## Screening crystals of space group P6_3/mmc for a target maximum zone-centre phonon frequency without LO shift

Calculations with VASP 6.6.1 at the LDA level were carried out candidate by candidate to find which of 13 crystals of space group P6_3/mmc has a maximum zone-centre phonon frequency without LO shift of 224 cm⁻¹ within 30 cm⁻¹.

The previously known mean atomic masses of the candidates are collected in the following table.

```
candidate,mean atomic mass (u)
ZrBeSi,42.8
Al,27.0
LiO,11.5
AlCuO2,30.6
Zr2SN2,48.5
PbSbS2,98.3
SiGe,50.4
MoS2,53.4
AlS,29.5
InTe,121.2
SrAgAs,90.1
BaMg2,62.0
LiTaO2,55.0
```

Among crystals of space group P6_3/mmc, a higher mean atomic mass has mostly gone with a lower maximum zone-centre phonon frequency without LO shift in earlier results, and the choice of candidates is guided by this. We began with Al, whose maximum zone-centre phonon frequency without LO shift comes out as 317 cm⁻¹. As the result is too high, ZrBeSi was taken next because of its higher mean atomic mass, 42.8 u, and it gives 684 cm⁻¹. The result for ZrBeSi runs counter to the rule of thumb and lies further from the target, so the mean atomic mass does not settle the matter by itself. With the result above the target, we turned to PbSbS2, whose mean atomic mass of 98.3 u is higher, and found 322 cm⁻¹. A linear estimate from the last two results places the target near a mean atomic mass of 113.3 u. The closest remaining candidate is InTe, with 121.2 u. It gives 208 cm⁻¹. This matches the target of 224 cm⁻¹ within the tolerance, so this crystal is the one in question.